LDA calculations in SIESTA are used to find the biaxial strain in the (0001) plane at which MoN (P6_3mc) has a density of 9.465 g/cm³, to within 0.030 g/cm³. Calculations can be done at -3, -2, -1 and 0 % only.

Starting at 0 %, the result is 9.382 g/cm³. The value so far is too low. Since stretching a crystal usually lowers its density, the next setting is −2 %, which gives 9.646 g/cm³.

Drawing a straight line through the last two results gives about −0.6 %. −1 % is the nearest setting and yields 9.510 g/cm³. Result of the search: no suitable setting. The neighbouring settings −1 % and 0 % give results on either side of 9.465 g/cm³, both outside the tolerance. −1 % comes closest, with 9.510 g/cm³. On a straight line between the two results, 9.465 g/cm³ is reached at about −0.6 %.